Dependence of the volume per atom of SrIn2SbP (P6_3mc) on the strain along [0001] under uniaxial stress and search for a target value

The aim is to identify the strain along [0001] under uniaxial stress for which the volume per atom of SrIn2SbP (P6_3mc) equals 30.980 Å³ to within 0.010 Å³. This is addressed by calculations with CP2K 2026.2 at the rev-vdW-DF2 level. The set of settings for which runs are possible is limited to 0, +0.5, +1 and +1.5 %.

Starting at 0 %, the calculation yields 30.901 Å³. The last value was found to be too low. This points to the side of +0.5 %, because stretching a crystal usually gives it more volume, and a value of 30.977 Å³ was obtained with that setting. This is within the tolerance of the target, 30.980 Å³, and the search was ended after two runs.